Task: among 10 crystals that contain phosphorus, find one with a mean nearest-neighbour distance of 1.9125 Å (tolerance 0.0300 Å). Method: rev-vdW-DF2, in VASP, one candidate per run.

The table gives the known mean atomic mass of each candidate.

| candidate | structure | mean atomic mass (u) |
|---|---|---|
| B2SbP3 | Cmcm | 39.4 |
| Mn2AsP2 | P6_3/mmc | 49.3 |
| FeCoP2S6 | C2 | 36.9 |
| Fe2AsPSe6 | Cm | 69.1 |
| AlInPBr | P4mm | 63.2 |
| GaB3P2N2 | R3m | 24.0 |
| Ga2PBr | P-6m2 | 62.6 |
| TiBPN | P-6m2 | 25.9 |
| GaPSe3 | R-3 | 67.5 |
| Cr2PI | P3m1 | 65.5 |

Trend for crystals that contain phosphorus from earlier results: higher mean atomic mass, mostly larger mean nearest-neighbour distance. The candidates are chosen accordingly.

First candidate: B2SbP3, with a mean nearest-neighbour distance of 1.9643 Å. Too high. Next candidate, lower in mean atomic mass: FeCoP2S6 (36.9 u), with 2.1138 Å. Result for FeCoP2S6: further from the target, against expectation from mean atomic mass. The search continues nonetheless. Since the last result is too high, the next candidate has a lower mean atomic mass: TiBPN, at 25.9 u, giving 1.8995 Å. This crystal is the one sought, and the search ends.